# Searching crystals that contain zinc for a target band gap

Sought: a crystal among 10 crystals that contain zinc with a band gap of 4.8 eV, to within 0.1 eV. Calculations use LDA in the unnamed code, one candidate after another. Already available for each candidate is its mean atomic mass, as follows.

| candidate | structure | mean atomic mass (u) |
|---|---|---|
| LiZnPS4 | I-4 | 33.08 |
| ZnS | zinc blende | 48.72 |
| ZnS | P6_3mc | 48.72 |
| ZnSnN2 | Pna2_1 | 53.03 |
| ZnSO4 | F-43m | 26.91 |
| ZnS | wurtzite | 48.72 |
| MgZnO2 | R-3m | 30.42 |
| ZnSnP2 | I-42d | 61.51 |
| ZnSe | zinc blende | 72.18 |
| ZnS | R3m | 48.72 |

Within crystals that contain zinc, mean atomic mass and band gap mostly move in opposite directions in earlier results, with a higher mean atomic mass giving a smaller band gap. This guides which candidate comes next. First up is ZnSnN2, with a result of 0.3 eV. Since the value is too low, ZnSO4 follows, with its lower mean atomic mass of 26.91 u. The result is 4.7 eV. This crystal is the one that was looked for, so the search ends here.